Among 12 crystals that contain nitrogen, which one reaches a minimum direct gap of 2.3 eV, within 0.2 eV? We calculate the minimum direct gap with PBEsol0 in PySCF, candidate by candidate. The atomic positions and cells had already been relaxed with PBEsol.

The candidates and their known mean atomic mass:

| candidate | structure | mean atomic mass (u) |
|---|---|---|
| AuCSN | P6_3mc | 64 |
| ScGaIn2N4 | P3m1 | 50 |
| YScIn2N4 | P3m1 | 52 |
| LiCSN | P6_3mc | 16 |
| AlN | rock salt | 20 |
| Al2PN | P3m1 | 25 |
| AlBN2 | P-4m2 | 16 |
| BN | wurtzite | 12 |
| GaAl3N4 | P-43m | 26 |
| ScAlIn2N4 | P3m1 | 45 |
| GaN | wurtzite | 42 |
| CuCSN | P6_3mc | 30 |

Among crystals that contain nitrogen, a higher mean atomic mass mostly goes with a smaller minimum direct gap. Earlier results show this. It guides which candidate to try next. The search begins with AlN, which gives 7.9 eV. Too high. The next choice is YScIn2N4, whose mean atomic mass is higher, at 52 u. Its result is 2.4 eV. So YScIn2N4 is the answer: it gives 2.4 eV. The search used two runs.